# SiGeO4 (P2_12_12): reaching a target lattice parameter b by varying the pressure

The aim is a lattice parameter b of 4.6579 Å for SiGeO4 (P2_12_12), within 0.0020 Å, by changing the pressure. Each setting was calculated with PBE, using GPAW. Keep in mind that we can only run the calculations at 0, 2, 4 and 8 GPa, so the answer has to be one of those settings.

At 0 GPa, the starting point, the result is 4.6971 Å.
The current result is too high, and pressure usually shortens the lattice parameters. Putting those two together, the next setting to try was 4 GPa. It gave 4.6771 Å.
Drawing a straight line through the last two results puts the target at roughly 7.8 GPa. The closest setting I could use is 8 GPa, and it gives 4.6583 Å.
That is within the tolerance, so the search stops here.